# Screening crystals of space group P3m1 for a target transverse speed of sound

The search covers 11 crystals of space group P3m1 for a transverse speed of sound of 1.652 km/s ± 0.050 km/s. Each candidate is calculated separately with PET-OMat-S in UPET. The table lists the mean nearest-neighbour distance of every candidate, taken from earlier calculations.

| candidate | mean nearest-neighbour distance (Å) |
|---|---|
| ZnCd3Te4 | 2.7969 |
| FeCoRuGe | 2.4819 |
| In3AsPN | 2.4007 |
| Al3Bi2As | 2.6336 |
| MgCd2Te3 | 2.8441 |
| Zn2Cd2SeS3 | 2.4414 |
| Zn2CdHgO4 | 2.0548 |
| InBSbN | 1.9066 |
| Ti2VSiC4 | 1.9537 |
| AlCuIr | 2.5524 |
| CoCu2Ru | 2.5347 |

Among crystals of space group P3m1, a larger mean nearest-neighbour distance has mostly gone with a lower transverse speed of sound in earlier results. The search uses this to choose candidates.

Candidate one, InBSbN, yields 2.572 km/s. In3AsPN follows, chosen for its larger mean nearest-neighbour distance of 2.4007 Å. Result: 2.231 km/s. To bring the value down, Al3Bi2As (mean nearest-neighbour distance 2.6336 Å, so larger) is tried: 2.220 km/s. The result is above target. Next is MgCd2Te3, with a larger mean nearest-neighbour distance of 2.8441 Å, giving 1.590 km/s. A straight-line estimate gives a mean nearest-neighbour distance of about 2.8234 Å. Of the remaining candidates, ZnCd3Te4 at 2.7969 Å is nearest. Result: 1.627 km/s. The target is met within the tolerance, and this crystal ends the search.